Adjusting the pressure until CeRu4P12 (Im-3) has the wanted mean nearest-neighbour distance

The task is to find the pressure at which CeRu4P12 (Im-3) has a mean nearest-neighbour distance of 2.3476 Å, within 0.0020 Å. I use MACE-MPA-0 calculations in MACE for it. I can run the calculations at 0, 2, 4, 6 and 8 GPa and at no other settings.

At 8 GPa, the first run comes out at 2.3395 Å. At this point the result is too low, and pressure usually brings the atoms closer together. That points to 4 GPa, and the run there gives 2.3576 Å. The linear estimate from the last two runs puts the target at about 6.2 GPa. At 6 GPa, the closest setting I can use, the value is 2.3488 Å. It falls within the tolerance, which ends the search after three runs.